## How I picked one of the crystals of space group P4/mmm that contain aluminium for its c-axis phonon-limited resistivity at 300 K

Which of 13 crystals of space group P4/mmm that contain aluminium has a c-axis phonon-limited resistivity at 300 K of 68.3 μΩ cm, within 1.0 μΩ cm? I worked through them one at a time with r2SCAN calculations in the unnamed code.

From earlier calculations I already had the Fermi velocity of each candidate:

```
candidate  mean Fermi velocity (×10⁵ m/s)
TiAl2Pt                             4.197
TiAl2Ni                             4.170
TaAl2Cu                             6.850
AlNi2Cu                             4.725
TiAl2Co                             3.346
AlCu3                              10.439
TaAlIr2                             7.424
Al2CoRu                             4.649
Ti2AlMo                             3.804
TiAlMo2                             4.086
Al2CuRu                             6.986
Zr2TiAl                             3.310
NbAlRu2                             4.785
```

For crystals of space group P4/mmm that contain aluminium, earlier results show that those with a higher Fermi velocity mostly have a lower c-axis phonon-limited resistivity at 300 K, so I used that to guide the choice.

I began with Ti2AlMo. Its c-axis phonon-limited resistivity at 300 K comes out at 40.0 μΩ cm. That is too low. The next candidate has a lower Fermi velocity. It is Zr2TiAl, at 3.310 ×10⁵ m/s, and it gives 68.0 μΩ cm. This is the one, and the search ends here.